A target maximum zone-centre phonon frequency without LO shift among crystals that contain palladium

Which of 9 crystals that contain palladium has a maximum zone-centre phonon frequency without LO shift of 272.48 cm⁻¹, within 4.00 cm⁻¹, is determined by calculating the maximum zone-centre phonon frequency without LO shift for one candidate at a time with EAM in LAMMPS. For every candidate, the mean atomic mass is available in advance, as listed here.

| candidate | mean atomic mass (u) |
|---|---|
| Cu7Pd (Fm-3m) | 68.9 |
| PdPt2 (CdI2 type) | 165.5 |
| Au3Pd (I4/mmm) | 174.3 |
| FePd (WC type) | 81.1 |
| CoNiPd2 (Pmmm) | 82.6 |
| CuPd (CsCl type) | 85.0 |
| Fe2Co2Pd (R3m) | 67.2 |
| Ni3Pd (P-3m1) | 70.6 |
| Fe3PdPt3 (R3) | 122.7 |

For crystals that contain palladium, earlier results indicate that the maximum zone-centre phonon frequency without LO shift is mostly lower where the mean atomic mass is higher. Candidates are chosen accordingly. The search starts with Fe3PdPt3, which gives 232.62 cm⁻¹. As the last value lies below the target, CuPd, with a lower mean atomic mass of 85.0 u, follows. It yields 205.16 cm⁻¹. The result for CuPd moved away from the target, against the rule of thumb, so the mean atomic mass is not all that counts. The search is continued. A lower mean atomic mass is sought because the last value is too low. The candidate Fe2Co2Pd (67.2 u) is taken and gives 281.21 cm⁻¹. By linear estimate, the target corresponds to a mean atomic mass of about 69.2 u. The next candidate is therefore Cu7Pd, whose mean atomic mass is 68.9 u. It gives 270.85 cm⁻¹. This is the crystal that was looked for. The search is concluded after four runs.